Which of 17 crystals that contain tantalum has a longitudinal speed of sound of 7.23 km/s, to within 0.10 km/s? The longitudinal speed of sound is obtained candidate by candidate from PBEsol calculations in the unnamed code.

The following table gives the known mean atomic mass of every candidate.

```
candidate                  mean atomic mass (u)
TaSi3C4 (P3m1)                               39
TaAgO3 (cubic perovskite)                    67
TiTaSi4 (P2/c)                               57
TaNi (P4/nmm)                               120
Ta5NbN6 (P-62m)                              90
Ti3TaSi4 (Pmm2)                              55
TaN (rock salt)                              97
LiTaO3 (cubic perovskite)                    47
TaNi2Si2 (I4/mmm)                            71
TaP (rock salt)                             106
TaNb2CN2 (Amm2)                              68
TiTaW2Si4 (Pmm2)                             89
TaSi2 (Fddd)                                 79
KTaO3 (cubic perovskite)                     54
TaRh (P4/mmm)                               142
Hf2Ta3 (C2/m)                               180
TaPt (P4/mmm)                               188
```

For crystals that contain tantalum, previous results show a lower longitudinal speed of sound in most cases where the mean atomic mass is higher. This relation directs the search.

The search begins with TaAgO3, whose longitudinal speed of sound comes out as 6.16 km/s. This is too low, so a crystal with a lower mean atomic mass is taken next: TaSi3C4, whose mean atomic mass is 39 u. It gives 8.02 km/s. A linear estimate from the last two results puts the target near a mean atomic mass of 51 u. The nearest remaining candidate is KTaO3, at 54 u, which yields 7.30 km/s. The result matches the target of 7.23 km/s within the tolerance, so this is the crystal that was looked for.